Using Quantum ESPRESSO and PBE, we look for the biaxial strain in the (0001) plane at which the calculated in-plane stress of In8P3N5 (P3m1) equals −5.0 GPa, allowing a deviation of 0.5 GPa. The calculations in this exercise can only be run at the following settings: -3, -1.5, +1.5 and +3 %.

Our first run is at −1.5 %, and it comes out at −2.4 GPa.

Since the value is too high and more stretching needs more tensile stress, there is no need to test settings on the other side. The next run, at −3 %, produces −5.2 GPa. The result is within the accepted tolerance, so we can stop.